This entry searches 11 crystals of three elements for a maximum zone-centre phonon frequency without LO shift of 427.29 cm⁻¹ within 7.00 cm⁻¹. Each candidate is calculated in turn with PBE+D3(BJ) in CP2K 2026.2. The table lists the mean nearest-neighbour distance of every candidate, taken from earlier calculations.

| candidate | structure | mean nearest-neighbour distance (Å) |
|---|---|---|
| AlAgSe2 | I-42d | 2.462 |
| LiGaO2 | R-3m | 2.051 |
| GaAlAs2 | P3m1 | 2.460 |
| GaIn2Sb3 | Imm2 | 2.730 |
| GaInP2 | R3m | 2.413 |
| In2SbN | P-4m2 | 2.397 |
| GePb2C | P-4m2 | 2.472 |
| Ga2TeSe | P-3m1 | 2.517 |
| In4As3P | P-43m | 2.610 |
| In2AsP | P-4m2 | 2.591 |
| LiAgO | half-Heusler | 2.305 |

Within crystals of three elements, earlier data link a larger mean nearest-neighbour distance with a lower maximum zone-centre phonon frequency without LO shift in most cases. This guides the choice, and the rule is not applied beyond crystals of three elements.

1. A first calculation for GaIn2Sb3 yields 228.33 cm⁻¹.
2. The next candidate, LiAgO, has a smaller mean nearest-neighbour distance of 2.305 Å and gives 259.90 cm⁻¹.
3. This is too low, so a crystal with a smaller mean nearest-neighbour distance is next: LiGaO2, with 2.051 Å. It gives 563.44 cm⁻¹.

The search did not find the wanted crystal. Its mean nearest-neighbour distance should fall between 2.051 Å and 2.305 Å, going by the rule followed and the results from three runs. No candidate left untried lies in that interval. The closest result was for LiGaO2, with 563.44 cm⁻¹.